## Matching a required effective electron mass among crystals that contain zirconium

Here the task is to find, among 10 crystals that contain zirconium, a crystal with an effective electron mass of 2.882 mₑ, within 0.100 mₑ. The effective electron mass is calculated in VASP with r2SCAN, candidate by candidate. The structures entering these calculations are those obtained earlier by relaxation with PBEsol. From earlier calculations, the minimum direct gaps of the candidates are as follows.

| candidate | structure | minimum direct gap (eV) |
|---|---|---|
| Zr2HfSiO8 | R-3m | 2.83 |
| ZrHfTi2O8 | I-4 | 3.76 |
| BaSrZrHfO6 | Pmmm | 4.06 |
| ZrHfSi2S8 | I-4m2 | 2.19 |
| KLaZrHfO6 | F-43m | 3.25 |
| Mg2ZrTiO6 | Fm-3m | 1.88 |
| ZrSi4GeN8 | Pm | 3.15 |
| BaSrZr2O6 | Pmm2 | 4.09 |
| Ba3Zr2S7 | I4/mmm | 1.04 |
| ZrSi2GeO8 | I-4m2 | 2.17 |

Earlier results for crystals that contain zirconium show that those with a larger minimum direct gap mostly have a larger effective electron mass. This relation guides the choice among the candidates. ZrHfSi2S8 is taken first, with a result of 0.371 mₑ. The value falls short of the target, so the search moves to a larger minimum direct gap, taking ZrHfTi2O8 (3.76 eV). Its result is 5.179 mₑ. A straight line through the last two results puts the target at a minimum direct gap of about 3.01 eV. Among the crystals left, ZrSi4GeN8 comes nearest, with 3.15 eV, and it gives 0.826 mₑ. The last two results, joined by a straight line, point to a minimum direct gap of about 3.44 eV. The next candidate is KLaZrHfO6, whose minimum direct gap of 3.25 eV comes closest, and it gives 2.851 mₑ. The value matches 2.882 mₑ within the tolerance, so this is the crystal sought.